The search covers 9 crystals that contain cadmium. The goal is a mean nearest-neighbour distance within 0.0100 Å of 2.4875 Å, computed with PBEsol in VASP for one candidate after another.

The candidates and their known mean atomic masses:

| candidate | structure | mean atomic mass (u) |
|---|---|---|
| ZnCdSeS | Pmm2 | 72.2 |
| MnCd3As2I2 | P3m1 | 99.5 |
| ZnCdPb2As4 | I-4 | 111.5 |
| Zn2CdAg | Heusler | 87.8 |
| InCdPtPb | F-43m | 157.4 |
| Cd3Cu3P4 | P-43m | 65.2 |
| CdCo6Ge6 | P6/mmm | 69.4 |
| Mg2CdAsP | P-4m2 | 53.4 |
| Zn6Cd2SeS7 | Cm | 57.5 |

Among crystals that contain cadmium, a higher mean atomic mass has mostly gone with a larger mean nearest-neighbour distance in earlier results, and the search uses this.

For InCdPtPb, the first candidate, the calculated mean nearest-neighbour distance is 3.0324 Å.

This is too high, so the next candidate has a lower mean atomic mass: ZnCdSeS, at 72.2 u. It gives 2.4201 Å.

Drawing a straight line through the last two points gives a mean atomic mass of about 81.6 u for the target. Zn2CdAg, with 87.8 u, is the nearest remaining candidate and gives 2.7544 Å.

The search is complete without a hit. Its guiding rule, applied to the results, places the mean atomic mass of the wanted crystal between 72.2 u and 87.8 u. All untried candidates fall outside this window. The closest value, 2.4201 Å, was found for ZnCdSeS.